Which of the 11 crystals of space group I-4 has a minimum direct gap of 2.351 eV, to within 0.100 eV? The minimum direct gap is calculated for one candidate at a time with HSE06 in VASP 6.6.1. Structural relaxation was carried out separately, using r2SCAN, before the properties were calculated. For all candidates, the mean atomic mass is available in advance:

```
candidate	mean atomic mass (u)
GaAsS4	45.5
HfCuAgHgS4	84.8
GaAuSiSe4	87.2
Zn2SiGeSb4	89.8
Be2GeSnSb4	87.1
YV2AlO8	28.8
Al2CuAgTe4	92.0
Be2GeSnP4	41.7
InCu2BS4	47.6
Be2GeSnAs4	63.6
TiSnS4	49.1
```

For crystals of space group I-4, earlier calculations indicate that a smaller minimum direct gap mostly accompanies a higher mean atomic mass. The candidates are ranked accordingly.

The first candidate is GaAsS4, with a calculated minimum direct gap of 3.308 eV. Too high. The next choice is Be2GeSnAs4, whose mean atomic mass of 63.6 u is higher, and it yields 1.642 eV. Drawing a straight line through the two most recent results points to a mean atomic mass near 55.9 u. We therefore try TiSnS4 (49.1 u) and obtain 2.295 eV. As this falls within the tolerance, the search ends with this crystal after three runs.